At which pressure does Sc3GaO6 (R3) reach a lattice parameter c of 13.639 Å, within 0.020 Å? We answer this with LDA calculations in Quantum ESPRESSO 7.5. The available settings are 0, 4, 8 and 12 GPa, and runs are limited to these.

A first run at 0 GPa returns 13.821 Å.

So far the result is too high. Given that pressure usually shortens the lattice parameters, 8 GPa is the natural next step, and it gives 13.571 Å.

From a straight line through the two latest results, the target should lie near 5.8 GPa. The closest setting, 4 GPa, gives 13.693 Å.

The search ends without a match. Between the neighbouring settings 4 GPa and 8 GPa the results bracket 13.639 Å, but both miss the tolerance. 4 GPa comes closest at 13.693 Å. Interpolating linearly, the target would be reached at about 5.8 GPa.